Tuning the mean nearest-neighbour distance of TiFe2 (P6_3/mmc) by strain along [11-20] under uniaxial stress

For TiFe2 (P6_3/mmc), the question is which strain along [11-20] under uniaxial stress gives a mean nearest-neighbour distance of 2.416 Å, with a tolerance of 0.001 Å. The runs use PBEsol in VASP 6.6.1. Calculations are available only at 0, +1, +2 and +3 %.

The first run, at 0 %, gives 2.425 Å.

At the first setting, which lies at the edge of the range, the value was too high. The search continues on the only side left, with +2 %, and the result is 2.416 Å. This meets the target of 2.416 Å within the tolerance, which ends the search.